## Adjustment of biaxial strain in the (0001) plane to obtain a given in-plane stress in BaTiO3 (R3m)

The aim is to find the biaxial strain in the (0001) plane for which BaTiO3 (R3m) has an in-plane stress of -3.938 GPa, to within 0.800 GPa. Calculations with vdW-DF-cx, carried out in SIESTA, serve this purpose. The set of permitted settings comprises -2.4, -1.2, +1.2 and +2.4 % and nothing beyond these.

The starting point is +2.4 %, which gives 7.240 GPa. It is known that more stretching needs more tensile stress. As the value at this stage is too high, the search proceeds to +1.2 %, which gives 3.935 GPa. According to a linear estimate from the last two runs, the target lies at about -1.7 %. The calculation is carried out at -1.2 %, the nearest available setting, and produces -4.475 GPa. The value falls within the accepted tolerance, which brings the search to an end after three runs.